This search looks for the biaxial strain in the (001) plane that gives KI (CsCl type) a minimum direct gap of 3.43 eV, allowing 0.02 eV. All runs are done in Quantum ESPRESSO with PBE. The available settings are restricted to 0, +1, +2 and +3 %.

The first run, at 0 %, gives 3.63 eV. Because the starting setting lies at the edge of the range and its result is too high, the remaining settings all lie on one side. Of these, +1 % is run next and yields 3.53 eV. By a linear estimate through the last two points, the target lies at about +2.0 %. The next run uses +2 % and yields 3.42 eV. With this result inside the tolerance of the target, the search is complete.

All runs are collected in the following table in chronological order.

```
strain (%)  minimum direct gap (eV)
0                              3.63
1                              3.53
2                              3.42
```